Screening crystals of three elements for a target electronic permittivity

We have 14 crystals of three elements and want one whose electronic permittivity is 11.8, give or take 0.2. The electronic permittivity is calculated with VASP at the PBE level, one crystal at a time. The table below lists the band gap of each candidate, taken from earlier calculations.

| candidate | band gap (eV) |
|---|---|
| CaHI (P6_3/mmc) | 2.727 |
| GaBiO3 (I4/mcm) | 1.333 |
| MgSiN2 (R3m) | 1.444 |
| Zn2SeS (P-4m2) | 1.476 |
| LiBC (P6_3/mmc) | 0.849 |
| Al5GaN6 (R3) | 3.596 |
| Ca2Ta2O7 (Fd-3m) | 2.312 |
| MgSiO3 (R32) | 4.810 |
| Ba3CaF8 (Pm-3m) | 6.066 |
| Ga2TeS2 (I4_1md) | 1.999 |
| Al5GaN6 (P31m) | 3.622 |
| LaTaO4 (I-4m2) | 2.293 |
| CsTlI2 (P4/mmm) | 2.739 |
| CsRbCl2 (P4/mmm) | 4.885 |

Among crystals of three elements, a larger band gap has mostly gone with a lower electronic permittivity in earlier results, and this helps us decide what to try next.

Our first calculation is for Zn2SeS, and it gives 6.6. That is too low, so we pick a crystal with a smaller band gap: GaBiO3, whose band gap is 1.333 eV. It gives 7.8. Since the value is too low, we look for a smaller band gap. LiBC has 0.849 eV, and its result is 11.7. That is close enough to the target of 11.8, so the search ends with this crystal.